**Screening crystals of space group P4/mmm for a target maximum zone-centre phonon frequency without LO shift**

We want to find, among 13 crystals of space group P4/mmm, one whose maximum zone-centre phonon frequency without LO shift is 455 cm⁻¹ to within 30 cm⁻¹. Each candidate is calculated in turn with PBE in Quantum ESPRESSO.

Below is the volume per atom of every candidate as obtained in earlier calculations.

| candidate | volume per atom (Å³) |
|---|---|
| BaCaO2 | 18.537 |
| GaAlN2 | 9.112 |
| Al2CoRh | 12.594 |
| BaHfAl2O6 | 10.661 |
| CaHfAl2O6 | 9.992 |
| CaPbS2 | 25.305 |
| Mg4SiGe | 21.742 |
| CoIrSi2 | 12.070 |
| YHF2 | 20.422 |
| ZrHfN2 | 11.916 |
| Cs2BrF | 33.533 |
| Al2PtRh | 14.139 |
| CoRuSi2 | 11.728 |

Earlier results for crystals of space group P4/mmm show that those with a larger volume per atom mostly have a lower maximum zone-centre phonon frequency without LO shift, and this guides which candidate to try next.

A first calculation for BaCaO2 gives a maximum zone-centre phonon frequency without LO shift of 346 cm⁻¹.

Below target. The next choice is Al2PtRh, with a smaller volume per atom of 14.139 Å³. Its result is 374 cm⁻¹.

Because the result is too low, we choose CoIrSi2 next, whose volume per atom of 12.070 Å³ is smaller. Its value is 432 cm⁻¹.

This crystal therefore fulfils the search, which ends after three runs.